## Adjustment of the mean nearest-neighbour distance of AlGa2As3 (Imm2) by biaxial strain in the (001) plane

The aim is to determine the biaxial strain in the (001) plane for which AlGa2As3 (Imm2) attains a mean nearest-neighbour distance of 2.430 Å, within a tolerance of 0.001 Å. The calculations are carried out in tblite with GFN1-xTB. Calculations are available only at the following settings: -2, -1, 0, +1 and +2 %.

Starting at 0 %, the value obtained is 2.444 Å. So far the result is too high. It is known that stretching a crystal usually moves its atoms apart. The search therefore moves to -2 %, which yields 2.430 Å. This value meets the target of 2.430 Å within the tolerance, which concludes the search.